## HfSiC2 (P3m1): setting the maximum gap near the Fermi level by share of C replaced by P

This brief seeks the share of C replaced by P that brings the maximum gap near the Fermi level of HfSiC2 (P3m1) to 1.00 eV within 0.02 eV, using PBEsol in VASP. No settings other than 0, 5.56, 8.33 and 16.67 % are available for calculation.

Starting at 5.56 % gives 1.03 eV.

As the value is too high and the direction is not yet known, the next run is at 8.33 %. It yields 0.99 eV.

That meets the target of 1.00 eV within the tolerance, and the search stops after two runs.